**AlInP2 (P-4m2): finding the share of P replaced by Ge that gives a chosen maximum gap near the Fermi level**

We seek the share of P replaced by Ge at which the maximum gap near the Fermi level of AlInP2 (P-4m2) comes to 0.86 eV, within 0.10 eV. Each run is a calculation with LDA in CP2K 2026.2. The available runs are limited to 0, 6.25, 12.5 and 25 %.

We begin at 0 %. The result is 1.48 eV. The opening run sat at one end of the range of settings. Its value is too high. This leaves only the settings on one side. The search continues with 12.5 %, which yields 0.57 eV. By a linear estimate, the target lies at about 8.5 %. The closest setting we can use is 6.25 %, which gives 1.13 eV. The search therefore finds no suitable setting. The target of 0.86 eV lies between the results of the adjacent settings 6.25 % and 12.5 %. Both lie outside the tolerance. The closer one is 6.25 %, which yields 1.13 eV. Interpolating linearly between the two gives about 9.3 %.

For reference, the next table records every run in this section. The rows follow the order in which the runs were made.

| share replaced (%) | max. gap near the Fermi level (eV) |
|---|---|
| 0 | 1.48 |
| 12.5 | 0.57 |
| 6.25 | 1.13 |